### Matching a required minimum direct gap within crystals that contain scandium

The minimum direct gap is to be calculated, candidate by candidate, for 11 crystals that contain scandium until one matches 0.856 eV within 0.090 eV. All runs use TM in VASP. For each candidate, the mean nearest-neighbour distance is known from earlier calculations and is listed below.

\begin{tabular}{lrr}
\hline
candidate & structure & mean nearest-neighbour distance (Å) \\
\hline
CuScO2 & P6\_3/mmc & 1.91 \\
ScAl2N3 & Immm & 2.04 \\
SrSc2ZrO6 & P4/mmm & 2.14 \\
ScIn2N3 & Immm & 2.28 \\
Ba2ScTaO6 & Fm-3m & 2.20 \\
ScGa5N6 & P3m1 & 1.97 \\
YSc2InN4 & Cmmm & 2.31 \\
Sc2AlInN4 & Cmmm & 2.17 \\
ScAl5N6 & P3m1 & 1.91 \\
ScIn5N6 & P3m1 & 2.15 \\
ScVO4 & Cmcm & 1.78 \\
\hline
\end{tabular}

Prior data on crystals that contain scandium link a larger mean nearest-neighbour distance with a smaller minimum direct gap in most cases. This relation directs the search.

The search begins with Ba2ScTaO6. Its calculated minimum direct gap is 3.188 eV. The value is too high. Next comes YSc2InN4, with a larger mean nearest-neighbour distance of 2.31 Å, giving 0.826 eV. After two runs, this crystal is identified as the one sought.